Calculations with LDA in FLEUR MaX-R8.1 are made for one candidate after another, to find which of 8 films that contain manganese has a net spin moment per atom of 1.041 μB within 0.060 μB. Before these calculations, the structures were relaxed with PBE, which is not the method used here.

The table below lists the density of states near the Fermi level for each candidate, taken from earlier calculations.

```
candidate,crystal structure,film,DOS within 0.2 eV of the Fermi level (states/eV per atom)
MnGaGe(001),P4/nmm,17.6 Å,0.645
Mn2Fe3Co5(010),–,"10 Å, Mn at the surface",1.190
MnGa(110),P4/mmm,9.6 Å,0.768
MnFeNi2(110),P4/mmm,7.4 Å,1.051
Mn3Sn(0001),P6_3/mmc,6.5 Å,1.601
MnBi(10-10),NiAs type,14.9 Å,0.569
MnO(110),rock salt,9.4 Å,0.678
MnAl2Ni(110),P4/mmm,9.9 Å,0.576
```

For films that contain manganese, previous results indicate that the net spin moment per atom is mostly larger where the density of states near the Fermi level is higher. Candidates are chosen accordingly.

For the first candidate, MnAl2Ni(110), the net spin moment per atom is found to be 0.594 μB. The value lies below the target. The next candidate has a higher density of states near the Fermi level: MnO(110), at 0.678 states/eV per atom, which gives 2.263 μB. The result exceeds the target, so the search turns to a lower density of states near the Fermi level. With MnGaGe(001), whose density of states near the Fermi level is 0.645 states/eV per atom, the value is 0.685 μB. Status: no match. Wanted density of states near the Fermi level: between 0.645 states/eV per atom and 0.678 states/eV per atom, as inferred from the results so far and the search rule. Untried candidates in that range: none. Closest result: MnGaGe(001), 0.685 μB.